This search aimed to find the share of C replaced by B that brings the lattice parameter c of Nb2Si3C5 (Imm2) to 4.657 Å, within 0.003 Å. All runs used r2SCAN in the unnamed plane-wave code. Only the settings 0, 4, 10 and 20 % were available for the runs.

Starting at 20 %, we obtained 4.613 Å.

After the first run at the end of the range gave too low a value, the only settings left were on one side of it. We ran 10 % next. The result was 4.657 Å.

This was within the tolerance, so the search ended after two runs.